### Setting the lattice parameter a of Rb4CuPBr3 (P-6m2) by varying the pressure

The aim here is to find the pressure at which the lattice parameter a of Rb4CuPBr3 (P-6m2) comes to 10.015 Å, within 0.030 Å. Each step is an RPBE calculation run in SIESTA 5.4.2. Since calculations could be done at 0, 0.5, 1 and 2 GPa only, the question must be answered among these values.

Starting at 0 GPa, we find 10.183 Å.

The value so far is too high. Since pressure usually shortens the lattice parameters, the next setting to try is 0.5 GPa, which gives 10.032 Å.

The result is therefore acceptable and no further runs are needed.